The aim was to find which of 12 crystals that contain nitrogen had a density of 10.6 g/cm³, within 0.4 g/cm³. The density was calculated for one candidate at a time with PBEsol in VASP. The table below lists the known mean atomic mass of each candidate.

```
candidate,mean atomic mass (u)
Al4SbP2N (Pmm2),38.2
Zr3Sn3N8 (Imm2),53.0
Sr2CN2Cl2 (C2/m),40.9
ZrHfN2 (P2/m),74.4
Zr2TaNb2N5 (R3m),61.9
ZrHf6InN8 (Fm-3m),86.8
TiMo3N4 (C2/m),49.0
W4MoN5 (P-6m2),90.1
TaNb2N3 (P-3m1),68.1
NbCrN2 (Pmm2),43.2
Sc4AlInN6 (Cm),33.8
Sc2AlGa3In2N8 (C2/m),41.7
```

The candidates were ordered using earlier results for crystals that contain nitrogen: in those, a higher mean atomic mass mostly meant a higher density.

Al4SbP2N came first and gave a density of 3.4 g/cm³. The value was below the target. A higher mean atomic mass was needed, and ZrHfN2, at 74.4 u, gave 10.7 g/cm³. That result was within the tolerance, and the search among the crystals ended with this one.